I looked among 10 tellurium vacancies in crystals that contain tellurium for a defect formation energy of 2.954 eV, within 0.050 eV. The defect formation energy was calculated for one candidate after another, with PBEsol in the unnamed code.

The table below lists the maximum shift of a host atom of each candidate, taken from earlier calculations.

```json
[
  {"candidate": "GeSb2Te4", "crystal structure": "–", "defect": "Te vacancy (next to 6 Sb), sheet, cell of 27 atoms", "max. shift of a host atom (Å)": 0.383},
  {"candidate": "MgZn6Te2Se5", "crystal structure": "R3m", "defect": "Te vacancy (next to 4 Zn), cell of 41 atoms", "max. shift of a host atom (Å)": 0.705},
  {"candidate": "Zn2CdTe2S", "crystal structure": "Cm", "defect": "Te vacancy (next to 2 Cd and 2 Zn), cell of 35 atoms", "max. shift of a host atom (Å)": 0.777},
  {"candidate": "MgZn4Te5", "crystal structure": "R3m", "defect": "Te vacancy (site 4 of 5), cell of 29 atoms", "max. shift of a host atom (Å)": 1.166},
  {"candidate": "GeSnSb2Te5", "crystal structure": "Cm", "defect": "Te vacancy (site 4 of 5), cell of 35 atoms", "max. shift of a host atom (Å)": 0.471},
  {"candidate": "Bi3SbTe6", "crystal structure": "–", "defect": "Te vacancy (site 5 of 6), sheet, cell of 19 atoms", "max. shift of a host atom (Å)": 0.208},
  {"candidate": "TaTeS", "crystal structure": "F-43m", "defect": "Te vacancy, cell of 23 atoms", "max. shift of a host atom (Å)": 0.173},
  {"candidate": "AgInTe2", "crystal structure": "P-4m2", "defect": "Te vacancy, cell of 31 atoms", "max. shift of a host atom (Å)": 0.681},
  {"candidate": "Zn3CdHg3Te7", "crystal structure": "R3m", "defect": "Te vacancy (site 2 of 7), cell of 41 atoms", "max. shift of a host atom (Å)": 0.962},
  {"candidate": "WTeSe", "crystal structure": "–", "defect": "Te vacancy, sheet, cell of 35 atoms", "max. shift of a host atom (Å)": 0.213}
]
```

For tellurium vacancies in crystals that contain tellurium, earlier results indicate that a larger maximum shift of a host atom mostly goes with a higher defect formation energy, and I chose the candidates with this in mind. My first calculation was for the Te vacancy in AgInTe2. The result is 1.938 eV. That is too low, so I turned next to a crystal with a larger maximum shift of a host atom: the Te vacancy in MgZn4Te5, whose maximum shift of a host atom is 1.166 Å. It gives 2.966 eV. This crystal is the one I was looking for.